The search covers 9 crystals that contain platinum, with the goal of a longitudinal speed of sound of 5.3 km/s within 0.1 km/s. One candidate at a time is calculated with r2SCAN, run in VASP. Previous calculations supply the volume per atom of all candidates, as shown in the table below.

\begin{tabular}{lrr}
\hline
candidate & structure & volume per atom (Å³) \\
\hline
PtRhSi & half-Heusler & 14.8 \\
Ni3PtSi8 & Pm-3m & 13.8 \\
NbPt & R-3m & 16.4 \\
InPt3 & Cu3Au type & 16.2 \\
PtSi & Pnma & 15.1 \\
AuPt & R-3m & 16.3 \\
AgPtW3Mo3 & Pmmm & 15.7 \\
TaPt & P4/mmm & 16.2 \\
PdPt3Te5Se3 & R3 & 22.7 \\
\hline
\end{tabular}

The search is guided by a trend seen in earlier results for crystals that contain platinum, where a larger volume per atom mostly comes with a lower longitudinal speed of sound.

For AuPt, the first candidate, the result is 3.7 km/s. To raise the value toward the target, we move to a smaller volume per atom with Ni3PtSi8, whose volume per atom is 13.8 Å³. Its result is 6.1 km/s. A straight line through the last two results puts the target at a volume per atom of about 14.6 Å³. Of the crystals left, PtRhSi comes nearest (14.8 Å³), and it gives 5.3 km/s. This is the crystal the search was looking for, so no further candidates need to be checked.